We seek a crystal among 14 crystals that contain cadmium with a minimum direct gap of 7.303 eV, within 0.300 eV. The minimum direct gap is computed for one candidate at a time. The calculations use GLLB-SC in GPAW. All structures had been relaxed with PBEsol before this step. For every candidate, the mean atomic mass is already known. It is listed below.

| candidate | structure | mean atomic mass (u) |
|---|---|---|
| Be2Cd4Te5Se | Pmm2 | 98.72 |
| CdGeO3 | R-3 | 46.61 |
| CdTe | zinc blende | 120.00 |
| BaCdF4 | R-3m | 54.29 |
| CdZnS2 | P3m1 | 60.48 |
| Cd5TeSe2S2 | Imm2 | 91.17 |
| TiCdN2 | R-3m | 47.07 |
| Cd2HgSeS2 | P3m1 | 94.75 |
| ZnCdMo2O8 | P2 | 41.47 |
| Zn5CdTe5Se | P3m1 | 96.36 |
| BaCd2As2 | P-3m1 | 102.40 |
| Mg3CdF8 | Pmmm | 28.11 |
| ZnCdF4 | Cmmm | 42.30 |
| Zn6CdHgS8 | P3m1 | 60.11 |

Among crystals that contain cadmium, a higher mean atomic mass mostly goes with a smaller minimum direct gap. Earlier results show this. We use it to pick the next candidate.

First candidate: CdZnS2, with a minimum direct gap of 2.724 eV.

The value is too low. We choose Mg3CdF8, whose mean atomic mass is lower, at 28.11 u. It returns 8.819 eV.

The last two results define a straight line. It reaches the target at a mean atomic mass of roughly 36.16 u. The nearest candidate left is ZnCdMo2O8, at 41.47 u, which gives 4.003 eV.

Result: no crystal found. According to the rule that guided the search, the mean atomic mass should fall between 28.11 u and 41.47 u. The untried candidates all lie outside this range. The nearest value came from Mg3CdF8, with 8.819 eV. In total, three runs were made.